The volume per atom of MgZnHg3Te5 (Imm2) should come to 33.18 Å³, within 0.05 Å³. Runs with PET-OMAD-S in UPET 0.3.1 search for the biaxial strain in the (100) plane that gives it. Calculations can be done at -1.5, -0.75, 0, +0.75 and +1.5 % and at no other settings.

At 0 %, the first run gives 32.95 Å³. The value so far is too low. Since stretching a crystal usually gives it more volume, the next run uses +0.75 %, which gives 33.21 Å³.

That is close enough to the target of 33.18 Å³, and the search stops after two runs. An interpolation between runs gives about +0.663 % for exactly 33.18 Å³.